The question here concerns AlGaSbAs (R3m): for what biaxial strain in the (0001) plane is its volume per atom equal to 26.6 Å³, within 0.1 Å³? I address it with PBE, as implemented in GPAW 26.7.0. Calculations are available only at the following settings: -2, -1, 0, +1 and +2 %.

A first calculation at 0 % yields 27.0 Å³.

The search has so far produced a value that is too high. As stretching a crystal usually gives it more volume, the setting to try next is -2 %. Its result is 26.2 Å³.

The straight line through the previous two results meets the target near -1.0 %. I chose -1 % as the closest setting and obtained 26.6 Å³.

That is close enough to 26.6 Å³, and the search is complete.

The table below lists all the runs described above, in the order in which I made them.

| strain (%) | volume per atom (Å³) |
|---|---|
| 0 | 27.0 |
| -2 | 26.2 |
| -1 | 26.6 |